Among 12 crystals of space group P-42m, which one has a band gap of 4.014 eV to within 0.060 eV? I find out by calculating candidates one by one with PBEsol, in SIESTA. The volume per atom of each candidate is known from earlier calculations and is listed below.

| candidate | volume per atom (Å³) |
|---|---|
| Mg3Cd3As4 | 24.78 |
| ZnCdHg2Te4 | 32.18 |
| Mg3Cd3Sb4 | 29.86 |
| Zr3HfO8 | 11.07 |
| Si14GeSn | 21.20 |
| Y2GaInN4 | 15.71 |
| HfSn3O8 | 11.39 |
| Si14GePb | 21.38 |
| Ga4As2PN | 19.14 |
| Al4SbAs2P | 24.13 |
| LiVCu2S4 | 20.99 |
| Zn2CdHgS4 | 22.25 |

Among crystals of space group P-42m, a larger volume per atom has mostly gone with a smaller band gap in earlier results. I let this guide which candidate to try.

The first candidate is HfSn3O8, and its band gap comes out as 1.502 eV. Too low. I therefore pick Zr3HfO8, whose volume per atom is smaller at 11.07 Å³, and obtain 4.030 eV. The search is complete after two runs, since this is the crystal sought.